**Matching a wanted mean nearest-neighbour distance among crystals of space group P2/m that contain fluorine**

Using PBE in VASP 6.6.1, I searched 8 crystals of space group P2/m that contain fluorine for a mean nearest-neighbour distance of 2.18 Å, within 0.01 Å, one calculation at a time. Here is the mean atomic mass of each candidate, known in advance:

\begin{tabular}{lr}
\hline
candidate & mean atomic mass (u) \\
\hline
LaLuF6 & 53.5 \\
LaScF6 & 37.2 \\
BaTiF6 & 37.4 \\
Li6BrF5 & 18.0 \\
BaSnF6 & 46.3 \\
BaSiF6 & 34.9 \\
ZnCo3F8 & 32.8 \\
NaLiSc2F8 & 22.7 \\
\hline
\end{tabular}

Earlier results for crystals of space group P2/m that contain fluorine show that those with a higher mean atomic mass mostly have a larger mean nearest-neighbour distance, and I used this to guide my choice. First up is Li6BrF5, with a mean nearest-neighbour distance of 2.01 Å. That is too low, so next comes a crystal with a higher mean atomic mass: BaTiF6, with 37.4 u. It gives 2.11 Å. Fitting a straight line to the last two results suggests a mean atomic mass of about 51.0 u. The nearest remaining candidate, LaLuF6 with 53.5 u, gives 2.27 Å. The linear estimate from the last two results is a mean atomic mass of about 44.4 u. BaSnF6, with 46.3 u, is nearest among those left and gives 2.18 Å. That value is what I was looking for, so the search ends with this crystal.